The question addressed was at what biaxial strain in the (001) plane the volume per atom of ZrTi3Si3Ge (Pm) would be 16.28 Å³, with a tolerance of 0.03 Å³. It was answered by a series of PET-OMat-S calculations in UPET. Runs were possible only at the following settings: -1.6, -0.8, 0, +0.8 and +1.6 %.

The search began at 0 %, where the result was 16.01 Å³.

The current value was too low, and because stretching a crystal usually gives it more volume, the search turned to the side this implied. At +1.6 % the result was 16.29 Å³. The value was within the tolerance, so the search concluded after two runs.